**Which biaxial strain in the (001) plane gives ZrHf3O8 (I-42m) the effective electron mass I wanted**

I searched for the biaxial strain in the (001) plane at which the effective electron mass of ZrHf3O8 (I-42m) comes to 0.79 mₑ, with a tolerance of 0.01 mₑ, running PBEsol in the unnamed code. My runs are limited to -2, -1, 0, +1 and +2 %, with nothing in between.

I started at 0 % and got 0.82 mₑ. This is above the target, but one run isn't enough to know where to go, so the second run was at -1 %, giving 0.91 mₑ. The change moved away from the target, so the next run was at +1 %, in the other direction, which gives 0.79 mₑ. That meets the target within the tolerance, after three runs.